The target is a band gap of 3.01 eV ± 0.10 eV. Among 8 crystals of space group P2_1/c, candidates are calculated one by one using PBEsol (VASP).

Previously calculated mean nearest-neighbour distances for all candidates are as follows.

```
candidate  mean nearest-neighbour distance (Å)
LiLa2TaO6                               2.0786
RbAuBr4                                 2.6184
Y2Si2O7                                 1.7462
WMoO6                                   1.8966
Zn3N2O8                                 1.5210
LiAgCO3                                 1.5419
LaCuS2                                  2.4421
Ag2Te                                   2.8225
```

Among crystals of space group P2_1/c, previous calculations indicate that those with a larger mean nearest-neighbour distance mostly have a smaller band gap, which is used to select the next candidate.

The search starts with LaCuS2: 1.21 eV. The result is too low. Next is a crystal with a smaller mean nearest-neighbour distance: WMoO6, with 1.8966 Å. It gives 0.30 eV. Contrary to the rule, the result for WMoO6 is further from the target. Mean nearest-neighbour distance therefore does not fully control the result. Being too low, the result points towards a smaller mean nearest-neighbour distance. The choice falls on Zn3N2O8 (1.5210 Å), which gives 2.97 eV. This crystal meets the criterion. The search ends after three runs.